For Na2GeO3 (Cmc2_1), find the biaxial strain in the (001) plane that gives a volume per atom of 14.962 Å³, to within 0.020 Å³. You compute each setting with PBE in VASP 6.6.1. You can run the calculation only at 0, +0.75, +1.5 and +2.25 %.

Run one uses 0 % and returns 14.587 Å³. So far the result is too low. We know that stretching a crystal usually gives it more volume. This tells us which side to search, and the next run uses +0.75 %, which gives 14.705 Å³. From a linear estimate, the target lies at about +2.38 %. You run the nearest setting, +2.25 %, which gives 14.962 Å³. With this result the search is complete.